This section describes a search for the pressure at which the calculated mean nearest-neighbour distance of YNbO4 (Cmmm) equals 1.9987 Å within 0.0006 Å. All runs used LDA as implemented in SIESTA. Runs are available at 0, 1.5, 3 and 4.5 GPa and at no other settings.

We began at 0 GPa, which yields 2.0096 Å. Given that pressure usually brings the atoms closer together, and that the value found so far is too high, the search continues at 3 GPa. The result there is 2.0020 Å. A straight line through the last two runs reaches the target at about 4.3 GPa. The nearest available setting is 4.5 GPa, which gives 1.9983 Å. This lies within the tolerance, and the search ends here.